The question is which of 15 lanthanum vacancies has a defect formation energy of 11.6 eV, to within 0.5 eV. To answer it, we calculate the defect formation energy candidate by candidate, using SevenNet-l3i5 in SevenNet. From earlier calculations we already know the maximum shift of a host atom of each candidate. Here they are:

| candidate | crystal structure | defect | max. shift of a host atom (Å) |
|---|---|---|---|
| La2CuO4 | Cmce | La vacancy, cell of 27 atoms | 0.626 |
| La2O3 | Ia-3 | La vacancy (site 1 of 2), cell of 39 atoms | 0.481 |
| LaTeCl | Pnma | La vacancy, cell of 23 atoms | 0.342 |
| LaGa3Pd2 | P6/mmm | La vacancy, cell of 35 atoms | 0.076 |
| LaPb3 | P4/mmm | La vacancy, +1% biaxial strain in the (001) plane, cell of 31 atoms | 0.135 |
| LaAlO3 | R-3c | La vacancy, cell of 39 atoms | 0.175 |
| LaGa6Pd | P4/mmm | La vacancy, cell of 31 atoms | 0.153 |
| La5YO9 | P3m1 | La vacancy (site 5 of 5), cell of 44 atoms | 0.776 |
| LaMg2Te3F | P-6m2 | La vacancy, +1.6% biaxial strain in the (0001) plane, cell of 27 atoms | 0.441 |
| LaSi | Pnma | La vacancy, cell of 31 atoms | 0.137 |
| LaOF | R-3m | La vacancy, cell of 23 atoms | 0.293 |
| La2Al2I | P6_3/mmc | La vacancy, cell of 29 atoms | 0.085 |
| LaNbO4 | I4_1/a | La vacancy, cell of 23 atoms | 0.630 |
| La4B2N5 | C2/m | La vacancy (10-fold site), cell of 32 atoms | 0.331 |
| LaRhSi3 | I4mm | La vacancy, cell of 24 atoms | 0.092 |

Here is a helpful pattern from earlier results: among lanthanum vacancies, the maximum shift of a host atom and the defect formation energy mostly rise together. So we let the maximum shift of a host atom guide our choice. We begin with the La vacancy in LaGa6Pd, and the result is 3.0 eV. That is too low, so next we try a crystal with a larger maximum shift of a host atom: the La vacancy in La2CuO4, whose maximum shift of a host atom is 0.626 Å. It gives 8.4 eV. Too low. So we look for a larger maximum shift of a host atom and choose the La vacancy in La5YO9, at 0.776 Å. Its result is 11.4 eV. This crystal matches the target of 11.6 eV, so we are done after three runs.